Share of Cd replaced by Zn and the shear modulus of CdO (zinc blende)

For CdO (zinc blende), the question was at which share of Cd replaced by Zn its shear modulus would equal 26.17 GPa, within 1.00 GPa. It was answered with MACE-MPA-0 calculations run in MACE 0.3.16. The settings open to the runs were limited to 0, 25, 50, 75 and 100 %.

A first run was made at 75 %, giving 32.87 GPa.
Since the result was too high and a single run did not show the direction, 50 % was tried next. The value there was 26.69 GPa.
The result matched the target of 26.17 GPa within the tolerance, and no further runs were made.